The target is a band gap of 3.146 eV for BaZrO3 (cubic perovskite), within 0.005 eV, and the setting to be found is the shear strain between [001] and [110]. All runs use PBE in FLEUR MaX-R8.1. Runs are possible at 0, +0.75, +1.5 and +2.25 % and at no other setting.

At 0 %, the first calculation gives 3.177 eV.

The starting setting sat at the edge of what is available, and the value it produced is too high. That leaves only settings on one side. Running +0.75 % next gives 3.147 eV. This meets the tolerance, and no further runs are needed.